The strain along [111] under uniaxial stress at which the minimum direct gap of CdS (zinc blende) reaches 1.79 eV within 0.01 eV is sought. It is determined by G0W0@PBE calculations with VASP. The calculations were based on structures previously relaxed with PBEsol. Only 0, +1.2, +2.4 and +3.6 % are supported as settings for new runs.

Starting at 0 %, the result is 1.93 eV. With the end of the range already tried and found too high, the remaining settings all lay on one side. Of these, +1.2 % was chosen next. It gave 1.89 eV. The linear estimate based on the last two runs is +4.2 %. Taking the nearest available setting, +3.6 %, yields 1.79 eV. This is within the tolerance, and the search ends.